## Finding the share of Al replaced by Ga for a target lattice parameter c in Al2AsP (Pmn2_1)

The task is to find the share of Al replaced by Ga that gives Al2AsP (Pmn2_1) a lattice parameter c of 5.5052 Å. The result may differ from the target by 0.0009 Å. Each run uses LDA in CP2K. We can run calculations at the following settings only: 0, 25, 50, 75 and 100 %.

The first setting tried is 50 %. The calculation gives 5.5106 Å. This is too high. With one run, the right direction is unknown. The second run uses 100 %. Its result is 5.5053 Å. The result lies within the tolerance. The search took two runs in total.